Question: at what strain along [11-20] under uniaxial stress does the density of Hf3Cu4Ge2 (P-62m) reach 10.832 g/cm³, within 0.007 g/cm³? I answered this with PBE calculations in CP2K. There are no runs outside 0, +1.2, +2.4 and +3.6 %, so intermediate settings cannot be checked.

Starting at +3.6 % gives 10.786 g/cm³. The value so far is too low. Since stretching a crystal usually lowers its density, the next setting to try is +1.2 %, which gives 10.885 g/cm³. From a linear estimate the target lies at about +2.5 %, so next is +2.4 %, the closest available. It gives 10.834 g/cm³. The target was 10.832 g/cm³, and this result is within the tolerance, which ends the search.

The full list of runs, in order of execution:

| strain (%) | density (g/cm³) |
|---|---|
| 3.6 | 10.786 |
| 1.2 | 10.885 |
| 2.4 | 10.834 |